We look for a shear modulus of 175 GPa, within 5 GPa, among 12 crystals that contain carbon. The shear modulus is calculated with PET-OMat-S in UPET 0.3.1, one candidate at a time. Earlier calculations give the formation energy of each candidate. Here they are.

| candidate | formation energy (eV/atom) |
|---|---|
| HfTiC2 (P6_3mc) | −0.397 |
| Ta4NbC5 (R-3m) | −0.618 |
| HfCrC (P3m1) | −0.294 |
| Ti3CN2 (Immm) | −1.510 |
| ZrHf4C5 (I4/mmm) | −0.986 |
| HfTiCN (Pm) | −1.373 |
| Fe3GeC2 (P6_3/mmc) | 0.179 |
| ZrHf5CN5 (Cm) | −1.704 |
| LuFe2B2C (I4/mmm) | −0.409 |
| Hf3CN (R-3) | −1.107 |
| CrMoC2 (R-3m) | 0.121 |
| Nb4AlGaC2 (P-6m2) | −0.542 |

Earlier results give us a rule of thumb for crystals that contain carbon. When the formation energy is higher, the shear modulus is mostly lower. This guides which candidate we try.

First candidate: HfTiCN. Its shear modulus is 160 GPa. The result is too low. We move to a lower formation energy and take Ti3CN2 (−1.510 eV/atom). It gives 179 GPa. So the search ends here, after two runs. This is the crystal we wanted.